**Reaching a set net spin moment per atom in FePt (P4/mmm) by changing the thickness of a film with (101) faces**

For FePt (P4/mmm), which thickness of a film with (101) faces brings the net spin moment per atom to 1.80 μB, within 0.01 μB? We calculate it with PBEsol, using GPAW. Only 4.4, 8.7, 13.1 and 17.5 Å are possible settings for a run here.

We start at 13.1 Å and get 1.64 μB. The value falls short, but one run gives no direction. At 8.7 Å we get 1.65 μB.

Good direction, not there yet. Going further to 4.4 Å gives 1.81 μB. The result matches 1.80 μB within the tolerance, which ends the search after three runs.

Here are all of those runs together, in the order we ran them.

```
thickness (Å)	net moment per atom (μB)
13.1	1.64
8.7	1.65
4.4	1.81
```